## Crystals that contain tellurium: screening for a given band gap

Among 11 crystals that contain tellurium, I wanted one with a band gap of 2.1 eV, to within 0.1 eV. The band gap was calculated with TPSS in VASP for one candidate at a time. Earlier calculations already give the formation energy for all candidates. Here they are:

```
candidate	formation energy (eV/atom)
Hg3Te2Se (Imm2)	-0.1405
KLiTe (P4/nmm)	-1.1421
Zn3Te2Se (Imm2)	-0.4906
Zn4TeSe2O (P-42m)	-0.6480
Al2TeSe (P4/mmm)	-0.0027
Ge5Te3Se2 (R-3m)	-0.1538
Ca3TeC (Pm-3m)	-0.6644
Cd2SnPb2Te5 (R3m)	-0.3355
Mg3Te2Se (Imm2)	-1.0548
MgSn2TeO6 (Fm-3m)	-1.4414
Sr2MgTeO6 (Fm-3m)	-2.3851
```

Earlier results for crystals that contain tellurium show that those with a higher formation energy mostly have a smaller band gap. I used this to guide the choice. The first candidate is Zn4TeSe2O, and its band gap comes out as 0.0 eV. Too low. I moved to Sr2MgTeO6, whose formation energy is lower at −2.3851 eV/atom, and got 2.5 eV. To bring the value down I chose MgSn2TeO6, with a higher formation energy (−1.4414 eV/atom). It gives 2.1 eV. This crystal is the match, and the search is finished after three runs.